# Dependence of the density of ZnSe (zinc blende) on share of Zn replaced by Hg

A search was made for the share of Zn replaced by Hg that brought the density of ZnSe (zinc blende) to 7.57 g/cm³, within 0.10 g/cm³, using calculations with PBE in Quantum ESPRESSO. The calculations were restricted to 0, 25, 50, 75 and 100 %, and no other settings were available.

A first calculation was carried out at 50 % and gave 6.54 g/cm³. This was lower than the target. A single result did not show in which direction to move, so the calculation was repeated at 100 %, which gave 7.55 g/cm³. The value was within the tolerance, so the search concluded after two runs.